The question considered here is the biaxial strain in the (001) plane at which Cu2NF (P-4m2) attains a mean nearest-neighbour distance of 1.9668 Å, with a tolerance of 0.0010 Å. Calculations with PBE, carried out in SIESTA, are used to answer it. Calculations are available only at -1.5, 0, +1.5 and +3 %.

At +1.5 %, the starting point, the calculation gives 1.9696 Å.

The value obtained so far is too high. Since stretching a crystal usually moves its atoms apart, the next setting is 0 %, which gives 1.9636 Å. The search ends without a setting that satisfies the tolerance. Settings 0 % and +1.5 % are neighbours, and the target of 1.9668 Å lies between their results. Of these, +1.5 % comes closest, at 1.9696 Å. Interpolating linearly, the target would be reached near +0.8 %.